For LiZnP (half-Heusler), the share of P replaced by Sb is sought at which the shear modulus equals 41.92 GPa to within 1.00 GPa. The runs were made in SIESTA 5.4.2 with PBEsol. For this question, results can be obtained at 0, 25, 50, 75 and 100 % only.

A first run was made at 25 %, giving 45.98 GPa. The result is too high. Since one run does not show which way to go, a second run was made at 50 %, giving 41.83 GPa.

This agrees with the target of 41.92 GPa within the tolerance. The search is therefore completed, after two runs. The setting that would give exactly 41.92 GPa is estimated at about 49.5 % by interpolation between the runs.